# Si3Ge2Sn (P3m1): biaxial strain in the (0001) plane required for a target maximum zone-centre phonon frequency without LO shift

For Si3Ge2Sn (P3m1), the biaxial strain in the (0001) plane giving a maximum zone-centre phonon frequency without LO shift of 436.21 cm⁻¹ within 4.00 cm⁻¹ is located with LDA calculations in CP2K 2026.2. Calculations are available only at 0, +1.2, +2.4 and +3.6 %.

The first run, at 0 %, gives 458.27 cm⁻¹. The value from the first run, made at an extreme setting, exceeds the target. The search therefore moves to the settings on one side, starting with +2.4 %, which gives 424.67 cm⁻¹. A linear estimate from the last two runs puts the target at about +1.6 %. The nearest setting available is +1.2 %, which gives 442.79 cm⁻¹. The search ends without a match: +1.2 % and +2.4 % are adjacent settings whose results bracket 436.21 cm⁻¹, but both lie outside the tolerance. +1.2 % comes closest, at 442.79 cm⁻¹, and a straight line between the two results meets the target near +1.6 %.

The runs described above are summarized in the following table, in order of execution.

```json
[
  {"strain (%)": 0, "max. phonon at Γ, no LO shift (cm⁻¹)": 458.27},
  {"strain (%)": 2.4, "max. phonon at Γ, no LO shift (cm⁻¹)": 424.67},
  {"strain (%)": 1.2, "max. phonon at Γ, no LO shift (cm⁻¹)": 442.79}
]
```